### Finding the share of Se replaced by S that gives PbSe (rock salt) a chosen volume per atom

We want to know at which share of Se replaced by S the volume per atom of PbSe (rock salt) reaches 28.5 Å³, within 0.2 Å³. We answer this with SevenNet-0 calculations in SevenNet. Runs are available at 0, 25, 50, 75 and 100 % and at no other settings.

At 0 %, the starting point, the calculation yields 30.1 Å³. With the first run at a limit of the range and its value too high, the remaining choices all lie on one side. The run at 25 % yields 29.3 Å³. Drawing a straight line through the last two points puts the target near 50 %. We run the closest available setting, 50 %, and obtain 28.6 Å³. The result is close enough to the target of 28.5 Å³, and no further runs are needed.